This experiment searches 14 crystals of space group Fd-3m for a mean nearest-neighbour distance of 1.82 Å, allowing 0.03 Å either way. Each candidate is calculated separately with PBEsol, using VASP.

The mean atomic mass of each candidate is already known and is listed below.

```
candidate,mean atomic mass (u)
Co3S4,44
CsRu2O6,48
Ti2Ni,51
Sc2Ti2O7,27
Fe3N4,32
RbOs2C6,60
Cd2Bi2O7,69
Al2Si2O7,20
Li2BrCl,32
FeCo,57
NbW,138
Ta2Hg2O7,80
RbOs2Se6,104
CsW2N6,65
```

Earlier results for crystals of space group Fd-3m show that those with a higher mean atomic mass mostly have a larger mean nearest-neighbour distance. This guides the choice of the next candidate.

1. We start with NbW. Its mean nearest-neighbour distance comes out as 2.77 Å.
2. Since the value is too high, the next crystal should have a lower mean atomic mass. The choice is Li2BrCl, at 32 u, and it yields 2.60 Å.
3. The value is too high, so the search turns to a lower mean atomic mass: Al2Si2O7, at 20 u, gives 1.81 Å.

That is within the tolerance, so this is the crystal the search was meant to find.